Target: a strain normal to the plane of 0.5 % for ZnSiN2 (R-3m), within 0.1 %, to be reached by adjusting the biaxial strain in the (11-20) plane. Runs use PBEsol in GPAW. The settings open to us are limited to -2, -1, +1 and +2 %.

First run at -2 % gives 1.0 %.

Current result too high, and a crystal that is stretched in a plane usually gets thinner across it, so the search moves to -1 %. Result: 0.5 %.

Target reached within the tolerance after two runs, so no further runs are needed.